At which biaxial strain in the (010) plane does the strain normal to the plane of VW2MoS8 (Pmm2) reach -0.261 %, within 0.060 %? We answer this with calculations using LDA in SIESTA. The available settings are -1.5, -0.75, +0.75 and +1.5 %. Values between them cannot be run.

Starting at -1.5 %, the calculation gives 0.596 %. At this point the result is too high. It is known that a crystal that is stretched in a plane usually gets thinner across it. Applying this, the next setting is +0.75 %, and the run gives -0.268 %. With -0.268 % at +0.75 %, the target of -0.261 % is met.